Among 10 crystals of four elements, we looked for one with a formation energy of -1.2537 eV/atom, allowing 0.1000 eV/atom, and evaluated the candidates one by one with PBEsol in Quantum ESPRESSO.

Earlier calculations provide the volume per atom for the candidates, as summarised in the table.

\begin{tabular}{lr}
\hline
candidate & volume per atom (Å³) \\
\hline
Ba3ZrSn2O9 (P-3m1) & 14.26 \\
SrMg2AsP (P3m1) & 23.64 \\
GaInAsP (Pmm2) & 23.87 \\
GaCuSiSe4 (Ama2) & 22.58 \\
GaInAgPt (F-43m) & 17.24 \\
NaAgAu2F8 (I422) & 14.27 \\
Al4Ni3Cu2Pt (P3m1) & 13.59 \\
Sr2TaGaO6 (I4/m) & 12.18 \\
Li2TaNbO6 (C2) & 11.88 \\
MnCoNi3Pd3 (P-4m2) & 12.42 \\
\hline
\end{tabular}

In earlier results for crystals of four elements, the formation energy was mostly higher where the volume per atom was larger. The search uses this as a guide.

The search began with GaInAgPt, with a result of -0.0659 eV/atom. The result exceeds the target, so the next choice was Li2TaNbO6, with its smaller volume per atom of 11.88 Å³. It gives -2.6587 eV/atom. The last two results, taken on a straight line, call for a volume per atom near 14.78 Å³, and the best match remaining, NaAgAu2F8 with 14.27 Å³, gives -1.4355 eV/atom. Taken together, the results so far and the rule guiding the search place the wanted crystal at a volume per atom between 14.27 Å³ and 17.24 Å³, but none of the remaining untried candidates falls in that range. The closest result was that of NaAgAu2F8, at -1.4355 eV/atom, so the search ends here after three runs without a match.